The goal is a maximum zone-centre phonon frequency without LO shift of 416 cm⁻¹, within 10 cm⁻¹, among 14 crystals of two elements. We calculate candidates one by one with HSE06 in the unnamed code.

Earlier calculations give the mean nearest-neighbour distance for every candidate, as the following table shows.

\begin{tabular}{lrr}
\hline
candidate & structure & mean nearest-neighbour distance (Å) \\
\hline
LaSi2 & I4\_1/amd & 2.59 \\
TaCu2 & P6/mmm & 2.51 \\
PtMo & Pmma & 2.71 \\
Cu3P & ReO3 type & 2.20 \\
Ga3Cu2 & P-3m1 & 2.50 \\
Cu2Rh & CdI2 type & 2.57 \\
In2Rh & P4/mmm & 2.74 \\
NiS & NiAs type & 2.35 \\
Cu3Sn & Pmmn & 2.66 \\
TiAl3 & Cu3Au type & 2.80 \\
Na3N & ReO3 type & 2.35 \\
WO3 & ReO3 type & 1.89 \\
PtRu & CsCl type & 2.66 \\
BeO & P4\_2/mnm & 1.61 \\
\hline
\end{tabular}

Earlier results for crystals of two elements suggest a rule of thumb. If the mean nearest-neighbour distance is larger, the maximum zone-centre phonon frequency without LO shift is mostly lower, and this steers the search. For In2Rh, the first candidate, we get 209 cm⁻¹. Too low, so we pick NiS, with a smaller mean nearest-neighbour distance of 2.35 Å, and get 281 cm⁻¹. Fitting a straight line to the last two results gives about 1.62 Å for the mean nearest-neighbour distance. The closest candidate left is BeO (1.61 Å), which yields 1000 cm⁻¹. A straight line through the last two results puts the target at a mean nearest-neighbour distance of about 2.21 Å. Of the crystals left, Cu3P comes nearest, with 2.20 Å. It gives 419 cm⁻¹. So this crystal is the one we look for, found after four runs.